Target: a refractive index of 1.899, with a tolerance of 0.030. Candidates: 9 crystals of three elements. Each is calculated in turn with r2SCAN in the unnamed code. The crystal structures had been relaxed with PBEsol before these calculations.

Earlier calculations give the following values of minimum direct gap for the candidates:

```
candidate          minimum direct gap (eV)
Zr3Si3N8 (P-6)                       2.547
Hf3TiO8 (I-42m)                      3.975
MgZnTe2 (P-4m2)                      2.157
Sb4SeS5 (P2_1/m)                     1.385
AlCuO2 (R-3m)                        2.869
ScTlS2 (P6_3/mmc)                    1.882
MgGeN2 (R-3m)                        3.469
AgGaS2 (I-42d)                       1.508
AlInO3 (P6_3/mmc)                    3.305
```

Earlier results for crystals of three elements point to a trend. A larger minimum direct gap mostly comes with a lower refractive index, so we pick candidates accordingly. First up is Zr3Si3N8, which gives 2.348. The value is above the target. A larger minimum direct gap is therefore sought, and AlInO3 (3.305 eV) is calculated next, giving 1.907. That matches the target within the tolerance. This crystal is the one we were looking for.